This search goes through 13 films with (11-20) faces, calculating the electron affinity of each in turn with PBEsol in CP2K, until one reaches 3.2 eV within 0.1 eV.

Earlier calculations give the band gap of each candidate:

```json
[
  {"candidate": "La2MgHfSeO5(11-20)", "crystal structure": "–", "film": "11 Å, Se at the surface", "band gap (eV)": 2.7},
  {"candidate": "ZnHgSeS(11-20)", "crystal structure": "P3m1", "film": "10.1 Å", "band gap (eV)": 1.1},
  {"candidate": "BaTiSe3(11-20)", "crystal structure": "P3m1", "film": "4.5 Å", "band gap (eV)": 1.6},
  {"candidate": "SiGeSn2(11-20)", "crystal structure": "R3m", "film": "4.3 Å, H-capped", "band gap (eV)": 1.7},
  {"candidate": "MgO2(11-20)", "crystal structure": "R-3m", "film": "4.8 Å", "band gap (eV)": 1.7},
  {"candidate": "ZnCdO2(11-20)", "crystal structure": "P3m1", "film": "6.8 Å", "band gap (eV)": 0.9},
  {"candidate": "Sn3Te2Se(11-20)", "crystal structure": "P-3m1", "film": "4.4 Å", "band gap (eV)": 0.9},
  {"candidate": "YSc2Cu3O6(11-20)", "crystal structure": "–", "film": "10 Å, Y at the surface", "band gap (eV)": 2.0},
  {"candidate": "LiBr(11-20)", "crystal structure": "–", "film": "8 Å, Br at the surface", "band gap (eV)": 4.9},
  {"candidate": "CaCuP(11-20)", "crystal structure": "P6_3/mmc", "film": "6.0 Å", "band gap (eV)": 0.5},
  {"candidate": "AlBPN(11-20)", "crystal structure": "R3m", "film": "4.7 Å", "band gap (eV)": 0.4},
  {"candidate": "GaInSbAs(11-20)", "crystal structure": "P3m1", "film": "8.6 Å", "band gap (eV)": 1.0},
  {"candidate": "Zn5Se2S3(11-20)", "crystal structure": "R3m", "film": "3.9 Å", "band gap (eV)": 2.9}
]
```

Among films with (11-20) faces, earlier results show that a larger band gap mostly goes with a smaller electron affinity, and the choice follows this.

A first calculation, for GaInSbAs(11-20), returns 3.9 eV. With the value too high, YSc2Cu3O6(11-20) is tried next for its larger band gap of 2.0 eV. Result: 1.4 eV. Drawing a straight line through the last two points suggests a band gap of roughly 1.3 eV, so ZnHgSeS(11-20) (1.1 eV) is next. It gives 4.3 eV. From the last two results, a straight line points to a band gap near 1.4 eV. Running BaTiSe3(11-20), at 1.6 eV, gives 3.4 eV. Above target, so the search moves to a larger band gap: SiGeSn2(11-20) at 1.7 eV gives 3.2 eV. The search ends here, after five runs: this crystal meets the target, 3.2 eV.